Target: a strain normal to the plane of −0.525 % for Nb4CN2 (I4/mmm), within 0.100 %. The biaxial strain in the (001) plane is varied in PET-OMAD-S runs with UPET. The only available settings are -1.5, -0.75, +0.75 and +1.5 %.

First run at −1.5 %: 1.192 %. The current result is too high. This points to −0.75 %, because a crystal that is stretched in a plane usually gets thinner across it, and the run at −0.75 % gives 0.566 %. The linear estimate from the last two runs is about +0.56 %, so the next run is at +0.75 %, the nearest setting: −0.521 %. The result is within tolerance, which ends the search after three runs.